Which of the crystals of space group P4/mmm meets a target elastic constant C13?

Which of 10 crystals of space group P4/mmm has an elastic constant C13 of 189.56 GPa, within 4.00 GPa? To answer this, the elastic constant C13 is calculated candidate by candidate at the PBEsol level using the unnamed code.

The formation energy of each candidate, known from earlier calculations, is listed below.

| candidate | formation energy (eV/atom) |
|---|---|
| BaCaSn2O6 | -2.2309 |
| TiTaAl5Mo | -0.2559 |
| Nb5Mo3 | -0.1103 |
| TiNbC2 | -0.8093 |
| PdRu | 0.2623 |
| Ba2TiRuO6 | -2.5583 |
| Fe4Co3Rh | 0.0060 |
| Sr2ZrHfO6 | -3.3506 |
| Zr2HfTiN4 | -1.8742 |
| TiAl2Co | -0.5025 |

In the case of crystals of space group P4/mmm, earlier work shows that a higher formation energy is largely associated with a higher elastic constant C13, and the search is steered accordingly.

1. The initial calculation, for TiNbC2, returns an elastic constant C13 of 112.52 GPa.
2. With the value too low, a higher formation energy is sought, and Fe4Co3Rh (0.0060 eV/atom) is selected. It returns 190.97 GPa.

Agreement with 189.56 GPa is achieved within the tolerance, identifying this crystal as the one sought.